Which thickness of a film with (110) faces gives LiPd (CsCl type) a density of states near the Fermi level of 0.401 states/eV per atom, within 0.002 states/eV per atom? Runs with PBE in CP2K 2026.2 are carried out until this is settled. The setup permits calculations at 4.2, 6.2, 8.3 and 10.4 Å, and no other values can be chosen.

The run at 4.2 Å serves as a starting point and gives 0.477 states/eV per atom. An initial value above the target, obtained at the limit of the range, left settings on only one side to try. Next was 6.2 Å: 0.400 states/eV per atom. With this value the target of 0.401 states/eV per atom is met within the tolerance, and the search is finished.